Target for this search: a formation energy of -2.762 eV/atom, within 0.080 eV/atom, among 12 crystals that contain aluminium. The candidates are calculated one by one with PBE in CP2K.

Earlier calculations provide the mean nearest-neighbour distance for every candidate, as given in the following table.

```
candidate          structure  mean nearest-neighbour distance (Å)
AlInSe3                  R3c                                 2.60
Sc2AlInN4               R-3m                                 2.21
TaAlO4                Cmc2_1                                 1.84
AlGa3AsN3                 Cm                                 2.04
TiAl2Mo               P4/mmm                                 2.76
AlCo2Ag               P4/mmm                                 2.62
Al3Ga2InP6              P31m                                 2.40
AlBiO3      cubic perovskite                                 2.06
AlGa2Sb2As              Imm2                                 2.57
TiAl                    Pnma                                 2.73
AlIn2AsN2               P3m1                                 2.15
Al4SbAs2P                 Cm                                 2.46
```

Previous results for crystals that contain aluminium point to a common tendency, namely that a larger mean nearest-neighbour distance mostly accompanies a higher formation energy. This informs the choice.

For AlCo2Ag, the first candidate, the calculation gave 0.103 eV/atom. The result exceeds the target. The next candidate is therefore TaAlO4, whose mean nearest-neighbour distance is smaller at 1.84 Å. Its result was -2.741 eV/atom. The result matches the target of -2.762 eV/atom, so this is the crystal that was looked for. The search took two runs.